The density of YAlO3 (P3m1) depends on the pressure. Runs with PBEsol in VASP are used to find where it comes to 4.71 g/cm³, within 0.01 g/cm³. Runs can only be done at 0, 2, 4 and 6 GPa. Nothing in between is available.

We start at 0 GPa and obtain 4.61 g/cm³. The value so far is too low. Since pressure raises the density, the next run moves to 2 GPa, which gives 4.72 g/cm³. This lies within the tolerance, and the search ends.